**A search over share of Cl replaced by H for the wanted density of LiCl (rock salt)**

The goal is a density of 2.043 g/cm³ for LiCl (rock salt), within 0.060 g/cm³. We look for the share of Cl replaced by H that gives it. The runs use PBEsol in Quantum ESPRESSO. There are runs at 0, 25, 50, 75 and 100 %. Those are the only settings we can use.

Start with 50 %. The value comes out at 1.565 g/cm³. That is too low. One run does not tell us which way to go, so we try 0 %. It gives 2.169 g/cm³. The runs at 0 % and 50 % enclose the target. So 25 %, lying between them, comes next. It gives 1.876 g/cm³. The target 2.043 g/cm³ lies between the results for 0 % and 25 %. These two are neighbours among the settings. Neither result is within the tolerance. The closest is 0 %, with 2.169 g/cm³. A straight line between the two results reaches the target at about 11 %.